We look among 12 crystals that contain aluminium for an elastic constant C11 of 179 GPa within 10 GPa, calculating one candidate after another with SevenNet-l3i5 in SevenNet 0.13.0. Formation energy for each candidate, from earlier calculations:

| candidate | formation energy (eV/atom) |
|---|---|
| Lu2YAlN4 (R3m) | -1.57 |
| Y2ScAl2N5 (R3m) | -1.30 |
| Al5In2P7 (I-4m2) | -0.52 |
| ScZr4AlN2 (P-6m2) | -1.03 |
| Hf2AlC3 (P-3m1) | -0.43 |
| AlGa2In2P5 (R3m) | -0.36 |
| GaAlN2 (P4/mmm) | -0.60 |
| Al4CuAg (P4/mmm) | 0.04 |
| Lu2AlGaO6 (R3) | -2.97 |
| GaAl3N4 (P-43m) | -1.20 |
| Al3Cu3Ru2 (P-6m2) | -0.16 |
| AlGa3Sb3P (P3m1) | -0.16 |

Guide: for crystals that contain aluminium, earlier results show a lower elastic constant C11 mostly where the formation energy is higher.

Y2ScAl2N5 comes first and yields 216 GPa.

Too high. Next is ScZr4AlN2, whose formation energy is higher (-1.03 eV/atom). Result: 201 GPa.

By a straight line through the last two results, the target lies at a formation energy of about -0.63 eV/atom, so GaAlN2 (-0.60 eV/atom) is next: 486 GPa.

The result for GaAlN2 moved away from the target, against the rule of thumb, so formation energy is not all that counts. The search continues. To come down, the search turns to a higher formation energy: Al4CuAg (formation energy 0.04 eV/atom) yields 138 GPa.

The result is too low. Al3Cu3Ru2, with the lower formation energy of -0.16 eV/atom, follows and gives 176 GPa.

This crystal is therefore the answer, found after five runs.